## Crystals that contain thallium screened for a target elastic constant C44

A crystal with an elastic constant C44 of 12.9 GPa (tolerance 1.0 GPa) is sought among 13 crystals that contain thallium. Each candidate is calculated in turn, using SevenNet-l3i5 in SevenNet.

For reference, the volume per atom of each candidate, known from previous calculations, is tabulated here.

| candidate | structure | volume per atom (Å³) |
|---|---|---|
| NaEuTl2 | P4/mmm | 29.881 |
| KTlCl2 | P-3m1 | 34.033 |
| In2TlP3 | P3m1 | 26.898 |
| Sc3Tl | Cu3Au type | 23.160 |
| InTlP2 | R3m | 27.163 |
| InTlSeS | R3m | 26.348 |
| Na3Ga2Tl3N6 | P-6 | 16.197 |
| GaTlCu2S4 | I-4 | 20.968 |
| TlBiSeS | P4/mmm | 27.601 |
| Cs4NbTlBr12 | R-3m | 41.156 |
| KTlBr2 | P-3m1 | 38.727 |
| TlFeCo2 | Heusler | 13.826 |
| Ca6MgTl | R-3m | 34.635 |

Previous results show that, for crystals that contain thallium, the volumes per atom and elastic constants C44 mostly move in opposite directions: a larger volume per atom goes with a lower elastic constant C44. The choice was made accordingly.

1. NaEuTl2 is calculated first: 10.1 GPa.
2. This is too low, so a crystal with a smaller volume per atom is taken next: TlBiSeS, with 27.601 Å³. It gives 10.8 GPa.
3. A straight line through the last two results puts the target at a volume per atom of about 20.761 Å³. Of those left, GaTlCu2S4 comes nearest (20.968 Å³) and gives 29.1 GPa.
4. Linear estimate: volume per atom about 26.840 Å³. The closest remaining candidate is In2TlP3, at 26.898 Å³. Result: 28.5 GPa.
5. This is too high, so a crystal with a larger volume per atom is taken next: InTlP2, with 27.163 Å³. It gives 25.8 GPa.

Result after five runs: the interval from 27.163 Å³ to 27.601 Å³ is indicated for the volume per atom, but no candidate left untried lies inside it. The nearest value was 10.8 GPa, found for TlBiSeS. The search is recorded as ending without a match.